The aim is to find the strain along [100] under uniaxial stress that brings the transverse strain of WMoN2 (Pmm2) to 0.511 %, within 0.050 %. This is done by a sequence of calculations with SevenNet-0 in SevenNet 0.13.0. The settings open to calculation are restricted to -1.5, -0.75, +0.75 and +1.5 %.

The first run, at -0.75 %, gives 0.272 %. Because the current result is too low and a crystal that is stretched in one direction usually shrinks across it, the search proceeds to -1.5 %. The value found there is 0.536 %. The deviation from the target of 0.511 % is within the tolerance, so the search stops here, after two runs in all. If the runs are interpolated, exactly 0.511 % corresponds to about -1.429 %.